Finding a crystal with a chosen effective electron mass among crystals that contain sulfur

This search covers 9 crystals that contain sulfur. The goal is an effective electron mass of 0.09 mₑ, within 0.02 mₑ. Candidates are calculated one at a time with PBE+D3(BJ) in VASP 6.6.1.

The minimum direct gap of each candidate was calculated earlier. The next table gives these values.

```
candidate      structure  minimum direct gap (eV)
Ga6In6TeSe9S2       P31m                      0.6
Zr3SeS5             P3m1                      1.0
ZrHf3Se2S6            Pm                      0.7
Li2Bi2SO3           Imm2                      1.8
YBiSe2S              R3m                      1.2
Ga4Se3S              R3m                      0.9
WMoTeS3           Pmn2_1                      1.2
Ga6SeS5               Cm                      1.3
Zr2HfSnS8             Cm                      0.8
```

Earlier results for crystals that contain sulfur show a trend. Those with a larger minimum direct gap mostly have a larger effective electron mass. We use this to choose the next candidate.

YBiSe2S is calculated first. Its effective electron mass is 0.27 mₑ. The last result is too high. We therefore try Zr3SeS5, whose minimum direct gap of 1.0 eV is smaller. This gives 0.56 mₑ. The result for Zr3SeS5 moved away from the target. This goes against the rule of thumb. So the minimum direct gap is not all that counts. We continue the search. We are above the target. Next is Ga6In6TeSe9S2, with a smaller minimum direct gap of 0.6 eV. Its result is 0.10 mₑ. The tolerance is met. We have found the crystal we were looking for.